The question was which of 13 crystals of four elements has a Debye temperature of 166 K, to within 10 K. I calculated the Debye temperature for one candidate at a time with WC in SIESTA. The table below gives the mean nearest-neighbour distance for each candidate, taken from earlier calculations.

```
candidate           mean nearest-neighbour distance (Å)
CoNiAu2Sn4 (C2/m)                                 2.604
MgZnCd2O4 (P-4m2)                                 2.042
InTlAg2S4 (I-4)                                   2.513
Ca6Sb2AsN (Fm-3m)                                 2.661
TaNbAl2O8 (Cm)                                    1.869
Zn4TeSe2S (Pmm2)                                  2.424
Mg2ZnCdSe4 (P-42m)                                2.534
Cs2InAgBr6 (Fm-3m)                                2.947
BaTi2SnO6 (Amm2)                                  2.015
Ga3CuP2Se2 (P-4m2)                                2.383
Cd2PbSe2S (P-3m1)                                 2.831
MgHgPb2As4 (I-4)                                  2.665
Ti2SnPbO6 (I4mm)                                  1.990
```

Earlier results for crystals of four elements show that those with a larger mean nearest-neighbour distance mostly have a lower Debye temperature, and I used that to guide the choice.

I started with Cd2PbSe2S, which came out at 239 K. That is too high, so the next candidate had a larger mean nearest-neighbour distance: Cs2InAgBr6, at 2.947 Å. It gave 160 K. So this is the crystal in question, and the search ended after two runs.